The question here is at which biaxial strain in the (001) plane the volume per atom of AlCoAg (I4mm) reaches 14.32 Å³, within 0.02 Å³. We answer it with MACE-MPA-0 calculations in MACE. The available settings are 0, +1.5, +3 and +4.5 %, and no others can be run.

The first result, at 0 %, is 14.05 Å³. Running +1.5 % next gives 14.18 Å³. The choice of side comes from the fact that stretching a crystal usually gives it more volume, and the value before it was too low.

The last two runs, joined by a straight line, point to about +3.1 %. So we take +3 %, the closest available setting, which gives 14.31 Å³. That lands within the tolerance, so we are done after three runs.